**Selecting from crystals that contain oxygen by band gap**

Target: a band gap of 2.20 eV, tolerance 0.20 eV, among 14 crystals that contain oxygen. The calculations use vdW-DF-cx in SIESTA and treat one candidate at a time. A prior relaxation with HSE06 supplies the structures used here.

The following list shows the mean atomic mass, known for all candidates.

| candidate | structure | mean atomic mass (u) |
|---|---|---|
| HfO2 | Pca2_1 | 70 |
| BiFeO3 | R3c | 63 |
| Al2O3 | R-3c | 20 |
| TiO2 | Pnma | 27 |
| Ta3NbO10 | Cm | 57 |
| Zr2TiGeO8 | Cmm2 | 36 |
| La2MgGeO6 | R-3 | 47 |
| Zr2TiSiO8 | Cmm2 | 32 |
| Ga2O3 | Pbcn | 37 |
| Ba2CuP2O8 | C2/m | 41 |
| Ba2LaRuO6 | P-1 | 61 |
| CaSn2O5 | C2/c | 45 |
| CaSi2O5 | C2/c | 22 |
| CaPb2O5 | C2/c | 67 |

The choice follows a trend seen in earlier results for crystals that contain oxygen. Those with a higher mean atomic mass mostly have a smaller band gap. We start with Ba2CuP2O8. Its band gap comes out as 0.00 eV. Since the value is too low, we choose CaSi2O5, whose mean atomic mass is lower at 22 u. Its result is 5.07 eV. A straight line through the last two results puts the target at a mean atomic mass of about 33 u. Of the remaining candidates, Zr2TiSiO8 comes closest (32 u) and gives 2.19 eV. That is within the tolerance, so this crystal is the one sought. The search stops here.